We seek the pressure at which Zn3GaInO6 (R3m) has a band gap of 1.07 eV, to within 0.01 eV. The band gap is calculated with PBEsol using VASP 6.6.1. Consider only 0, 3, 6 and 12 GPa, since runs at any other setting are not possible here.

At 0 GPa, the calculation yields 0.98 eV. At the outermost setting the value is too low. The remaining candidates all lie on one side, and the next is 3 GPa. This run gives 1.03 eV. A straight line through the last two runs reaches the target at about 5.4 GPa. The nearest available setting is 6 GPa, which gives 1.07 eV. The result is within the tolerance of the target value, so no further run is needed. The search took three runs.